We sought the share of P replaced by Ge at which the lattice parameter b of RuP2 (Pnnm) reaches 5.878 Å, within 0.004 Å. The lattice parameter b was calculated with PBEsol in VASP 6.6.1. Only 0, 6.25, 12.5 and 25 % are available as settings for the runs.

The run at 0 % gives 5.869 Å. An extreme setting was tried first. It gave a value that was too low, which left settings on one side only. The second run, with 6.25 %, gave 5.881 Å. The target was 5.878 Å, and this result is within the tolerance. The search ended after two runs.